Here we look for the biaxial strain in the (0001) plane at which the density of SnSb2Te4 (R-3m) equals 6.231 g/cm³, within 0.010 g/cm³, based on r2SCAN+rVV10 calculations in the unnamed plane-wave code. Runs are available only at the following settings: -2.4, -1.2, 0, +1.2 and +2.4 %.

The search starts at +1.2 %, which gives 6.283 g/cm³. At this point the value is too high. We know that stretching a crystal usually lowers its density. Following that, the next choice is +2.4 %, and the result is 6.224 g/cm³. This result is close enough to the target of 6.231 g/cm³, and the search stops after two runs. To hit 6.231 g/cm³ exactly, interpolation between the runs gives a setting of about +2.26 %.